This search looked for a crystal among 15 crystals that contain tin with a volume per atom of 8.713 Å³, within 0.800 Å³. The volume per atom was computed one candidate at a time, with r2SCAN in VASP 6.6.1. The following table lists the candidates with their mean atomic mass, which did not need to be calculated.

```
candidate           mean atomic mass (u)
Si3Ge4Sn3C2 (Pmm2)                    63
Al3Cu12Sn (P-6m2)                     60
Si2GeSnO8 (Imm2)                      31
ZnAl2SnN4 (Pm)                        37
Sn2Te3Se (Pm)                        117
GeSn2C (Pmm2)                         81
MnNiRhSn (F-43m)                      84
GeSnC2 (P3m1)                         54
Ti2SnPbO6 (P4mm)                      52
CdAg2Sn (Pm)                         112
SnTe (P6_3/mmc)                      123
NaLaHfSnO6 (F-43m)                    56
TiSnO4 (Pnc2)                         38
SnP2H5CI3 (Amm2)                      48
Ge3Sn (P6_3mc)                        84
```

Earlier results for crystals that contain tin showed that those with a higher mean atomic mass mostly had a larger volume per atom, and this was used to guide the choice of candidates.

I started with Sn2Te3Se, which gave 32.390 Å³. Since the result was above the target, I moved to a lower mean atomic mass and took ZnAl2SnN4 (37 u). This gave 11.926 Å³. This was too high, so a crystal with a lower mean atomic mass was chosen next: Si2GeSnO8, whose mean atomic mass was 31 u. It gave 9.273 Å³. This was the crystal that was being looked for, so the search ended.